**Matching a target lattice parameter c in Cd4SeS3 (Cm) through the pressure**

The question is at which pressure the lattice parameter c of Cd4SeS3 (Cm) reaches 7.07 Å, within 0.01 Å. I answered it with calculations using PET-OMAD-S in UPET. Settings other than 0, 2, 4 and 6 GPa could not be run, so only those values are covered.

The first run, at 0 GPa, gives 7.22 Å.
Here the physics helps: pressure usually shortens the lattice parameters. With the current value too high, the search moves to 2 GPa, giving 7.14 Å.
A straight line through the last two runs reaches the target at about 3.7 GPa. The nearest available setting is 4 GPa, which gives 7.07 Å.
That matches 7.07 Å within tolerance, so the search is done.